One candidate at a time, the effective electron mass of 12 crystals that contain zirconium is calculated with mBJ in VASP 6.6.1 until one comes to 0.817 mₑ within 0.060 mₑ. Each structure had first been relaxed with PBE.

Earlier calculations give the following band gap for each candidate.

| candidate | band gap (eV) |
|---|---|
| LiZr2SbO6 (P4/mmm) | 2.55 |
| ZrTiPb2O6 (Imm2) | 3.10 |
| ZrHfO4 (P4/mmm) | 4.59 |
| Zr2SiGeO8 (Cmm2) | 3.92 |
| BaSrZr2O6 (Amm2) | 4.19 |
| ZrSi2GeO8 (Pm) | 2.73 |
| ZrHfO4 (Pban) | 5.45 |
| ZrO2 (P4_2/nmc) | 4.98 |
| BaSrZrTiO6 (Pmmm) | 3.17 |
| Li2ZrO3 (C2/c) | 4.93 |
| Ba2ZrTiO6 (Pmm2) | 3.21 |
| Na4ZrCO6 (C2) | 6.09 |

The choice is guided by earlier results for crystals that contain zirconium: where the band gap is larger, the effective electron mass is mostly larger too.

1. A first calculation, for Zr2SiGeO8, gives 2.371 mₑ.
2. The last result is too high, so a crystal with a smaller band gap comes next: LiZr2SbO6, at 2.55 eV. It gives 0.655 mₑ.
3. Drawing a straight line through the last two points gives a band gap of roughly 2.68 eV. Nearest among the rest is ZrSi2GeO8 (2.73 eV), yielding 0.872 mₑ.

The result is close enough to the target, and the search among crystals stops here.